## Adjusting the volume per atom of Al7As5P2 (R3m) by biaxial strain in the (0001) plane

The biaxial strain in the (0001) plane is varied until the volume per atom of Al7As5P2 (R3m) equals 22.6 Å³ to within 0.1 Å³. Each run is a calculation with PET-MAD-S 1.6 in UPET. Calculations are available only at the following settings: -1, -0.5, 0, +0.5 and +1 %.

An initial calculation at 0 % yields 22.2 Å³. At this stage the result is too low. It is known that stretching a crystal usually gives it more volume. The search therefore moves to +1 %, where the calculated value is 22.6 Å³. The deviation from 22.6 Å³ is within the tolerance. The search is therefore complete after two runs.